This section identifies which of 11 crystals of space group C2/m has a maximum zone-centre phonon frequency without LO shift of 600 cm⁻¹, within 20 cm⁻¹. We calculated candidates one by one with PET-OMAD-S in UPET.

The table gives the mean atomic mass, known beforehand for all candidates.

```json
[
  {"candidate": "Pd2Pt3", "mean atomic mass (u)": 159.62},
  {"candidate": "Mg5Cd", "mean atomic mass (u)": 38.99},
  {"candidate": "LiTa2AgTe6", "mean atomic mass (u)": 124.23},
  {"candidate": "Cu3BiSe4", "mean atomic mass (u)": 89.44},
  {"candidate": "Ti2W3", "mean atomic mass (u)": 129.45},
  {"candidate": "Pb6Te3Se2S", "mean atomic mass (u)": 151.33},
  {"candidate": "Ag2Mo3", "mean atomic mass (u)": 100.72},
  {"candidate": "Ge7C", "mean atomic mass (u)": 65.05},
  {"candidate": "Pt2IrTe6", "mean atomic mass (u)": 149.78},
  {"candidate": "TaNb5C2N4", "mean atomic mass (u)": 60.46},
  {"candidate": "NbSb2", "mean atomic mass (u)": 112.14}
]
```

For crystals of space group C2/m, earlier results show that the maximum zone-centre phonon frequency without LO shift is mostly lower where the mean atomic mass is higher. The search made use of this.

We began with Pd2Pt3, which gives 205 cm⁻¹.

The result falls short of the target. Ge7C, with its lower mean atomic mass of 65.05 u, gives 554 cm⁻¹.

A straight line through the last two results points to a mean atomic mass near 52.59 u. The nearest candidate left is TaNb5C2N4 (60.46 u), and it gives 710 cm⁻¹.

The search ends here with no result. The mean atomic mass sought lies between 60.46 u and 65.05 u, as follows from the computed values and the search rule. None of the uncomputed candidates falls in this window. The closest result remains that of Ge7C, at 554 cm⁻¹, against a target of 600 cm⁻¹.